# Which biaxial strain in the (0001) plane gives LiScS2 (R-3m) the wanted mean nearest-neighbour distance

For LiScS2 (R-3m), we vary the biaxial strain in the (0001) plane and calculate the mean nearest-neighbour distance with PBEsol in Quantum ESPRESSO until it meets 2.5605 Å, within 0.0020 Å. Our setup supports runs at -3, -2, -1 and 0 % only.

At 0 %, the first calculation yields 2.5709 Å.

The value so far is too high. Since stretching a crystal usually moves its atoms apart, the search moves to −2 %, which gives 2.5496 Å.

A linear estimate from the last two runs puts the target near −1.0 %. We run at −1 %, the closest available setting, and obtain 2.5601 Å.

This lies within the tolerance of the target, so the search ends here.

All runs described above appear in the table below, in the order in which they ran.

| strain (%) | mean nearest-neighbour distance (Å) |
|---|---|
| 0 | 2.5709 |
| −2 | 2.5496 |
| −1 | 2.5601 |